Among 9 crystals of space group I-4, one with a formation energy of -1.666 eV/atom, within 0.050 eV/atom, is sought. The formation energy is calculated for one candidate at a time at the r2SCAN level with the unnamed plane-wave code. Values of the volume per atom from earlier calculations are given below for all candidates.

| candidate | volume per atom (Å³) |
|---|---|
| AlGaAg2S4 | 21.4 |
| Zr2HfTiO8 | 11.0 |
| BeCu2GeSe4 | 20.3 |
| ZnGePbSe4 | 29.8 |
| BeCd4Se5 | 26.0 |
| ZnCuAgSiS4 | 19.3 |
| AgGeBO4 | 11.9 |
| MgGa2Se4 | 25.6 |
| BeAg2SnS4 | 21.2 |

For crystals of space group I-4, it is known from earlier results that the formation energy is mostly higher where the volume per atom is larger. This relation is applied when candidates are chosen.

Calculation of the first candidate, BeCu2GeSe4, gives -0.456 eV/atom. As the result is too high, AgGeBO4 is calculated next, its volume per atom of 11.9 Å³ being smaller. It yields -1.696 eV/atom. With this value, the target of -1.666 eV/atom is reached, and this crystal was taken as the answer after two runs.